# Finding the pressure that gives Mg3Zn2O5 (R-3m) a chosen lattice parameter c

The pressure is varied for Mg3Zn2O5 (R-3m). The aim is a lattice parameter c of 37.0853 Å, with a tolerance of 0.0300 Å. Quantum ESPRESSO 7.5 computes each run with PBE. Only the following settings can be computed: 0, 2, 4 and 8 GPa.

First run: at 4 GPa, the value is 36.8010 Å.
The value so far is too low. We know that pressure usually shortens the lattice parameters. The next setting is therefore 2 GPa. It gives 36.9534 Å.
A straight line through the last two runs reaches the target at about 0.3 GPa. The nearest available setting is 0 GPa. It gives 37.0980 Å.
The result is close enough to 37.0853 Å. No further run is needed.